Calculations with GPAW at the HSE06@PBE level were used to find the strain along [100] under uniaxial stress for which the minimum direct gap of BiI (C2/m) lies within 0.007 eV of 1.054 eV. I took the structures from an earlier relaxation with PBE+D3(BJ). I could run the calculations only at the following settings: 0, +1, +2 and +3 %.

A first run at 0 % resulted in 0.919 eV.

Since the first result, taken at the outermost setting, was too low, only one direction was left to explore. The next run used +2 % and returned 1.012 eV.

A straight line through the last two runs reaches the target at about +2.9 %. The nearest available setting is +3 %, and it gave 1.053 eV.

This falls within the tolerance, and the search was complete.